Which of these 16 films that contain nitrogen has an ionisation energy of 3.0 eV, to within 0.1 eV? We find out by calculating candidates one after another with PBE in SIESTA. Here is the band gap of each candidate, taken from earlier calculations:

| candidate | crystal structure | film | band gap (eV) |
|---|---|---|---|
| Al2InN3(11-20) | P3m1 | 6.5 Å | 1.28 |
| ZrSiN2O(010) | Cc | 5.7 Å | 2.43 |
| Si2CN4(100) | Aea2 | 11.1 Å | 3.65 |
| ScN(110) | rock salt | 9.6 Å | 0.46 |
| Al5GaN6(10-10) | P31m | 9.4 Å | 2.83 |
| Sc2Al2InN5(110) | C2/m | 5.9 Å | 0.58 |
| ZnSiN2(11-20) | R3m | 4.6 Å | 1.03 |
| Si2GeN4(010) | P2_1/m | 7.5 Å | 0.87 |
| LuSc2N3(010) | Immm | 4.6 Å | 0.42 |
| BeSiN2(110) | I-42d | 10.1 Å | 2.30 |
| Sc2BiN3(010) | Immm | 9.6 Å | 1.44 |
| LiSiNO(100) | Pca2_1 | 10.5 Å | 3.56 |
| La4S3N2(100) | Pnnm | 13.6 Å | 0.74 |
| LiSi2N3(110) | Cmc2_1 | 9.2 Å | 3.64 |
| Y2ScInN4(100) | I-4m2 | 7.2 Å | 1.08 |
| Sc2AlN3(10-10) | P-3m1 | 5.4 Å | 1.83 |

Among films that contain nitrogen, those with a larger band gap mostly have a higher ionisation energy as well, judging by earlier results. That shapes which candidate we try.

Our first run is on Al5GaN6(10-10), which gives 5.8 eV.

Above target, so on to ScN(110), where the band gap is smaller (0.46 eV). It gives 3.0 eV.

This crystal fits the requirement, which wraps up the search after two runs.